Matching a target effective hole mass within a set of crystals of 5 elements

We search 8 crystals of 5 elements for one with an effective hole mass of 1.539 mₑ within 0.050 mₑ, calculating effective hole mass with r2SCAN in the unnamed plane-wave code for one candidate at a time. Crystal structures were relaxed beforehand with PBE.

The band gap of the candidates, known from previous calculations, is listed below.

```
candidate      structure  band gap (eV)
LaMnFeIr2As12        P-1          0.556
Na4MgTe2BrCl        I4mm          1.134
LaLuSc2Al4O12       C2/m          4.210
Y2AlGa2InN6           P1          2.498
Na4SiGeS5O            Cm          2.637
Mg4Ti2SiGeO12         R3          3.714
ZrHfSiGeO8            Cm          4.261
Na4SiGeS4O2           Cm          3.059
```

Previous results for crystals of 5 elements establish a tendency for the effective hole mass to be larger where the band gap is larger. The search makes use of this.

1. Initial candidate: LaMnFeIr2As12, with 0.174 mₑ.
2. The value falls short of the target. Y2AlGa2InN6, whose band gap is larger at 2.498 eV, is calculated next. It gives 1.511 mₑ.

The crystal therefore matches the target of 1.539 mₑ within tolerance, after two runs.